Using mBJ in VASP 6.6.1, we calculate the band gap of 12 crystals of space group Pmm2 one by one until a value of 3.155 eV, within 0.200 eV, is found. Relaxation of the crystal structures had been carried out earlier, with PBEsol. Each candidate's mean atomic mass is available beforehand and is shown below.

```
candidate   mean atomic mass (u)
SrMgZrHfO6                 47.76
GeSn3O8                    46.40
BaZr2PbO6                  62.30
AlGaSbAs                   73.35
SrCaTi2O6                  31.94
HfSi3Ge3C                  61.58
ScNbPb2O6                  64.83
Cd4TeSe2S                  95.91
CaTi2PbO6                  43.90
Sc2AlInN4                  35.97
In4SbAs2P                  95.23
CaMgAsI                    66.55
```

Earlier results for crystals of space group Pmm2 show a tendency for the band gap to be smaller when the mean atomic mass is higher. This is used to guide the selection. The first candidate is Sc2AlInN4, with a band gap of 2.105 eV. With the result below the target, we continue with SrCaTi2O6, whose mean atomic mass is lower at 31.94 u. It gives 3.008 eV. SrCaTi2O6 meets the target with 3.008 eV, after two runs.